Which biaxial strain in the (001) plane gives K2AlAgCl6 (Fm-3m) a volume per atom of 26.412 Å³, within 0.030 Å³, is the question here, and calculations with PBE in GPAW settle it. Runs are available at -0.8, 0, +0.8 and +1.6 % and at no other settings.

The search starts at 0 %, where the result is 25.956 Å³. The current result is too low, and stretching a crystal usually gives it more volume. The next run therefore uses +0.8 % and yields 26.176 Å³. A straight line through the last two runs reaches the target at about +1.66 %. The nearest available setting is +1.6 %, and it gives 26.405 Å³. This meets the target of 26.412 Å³ within the tolerance, so no further runs are needed.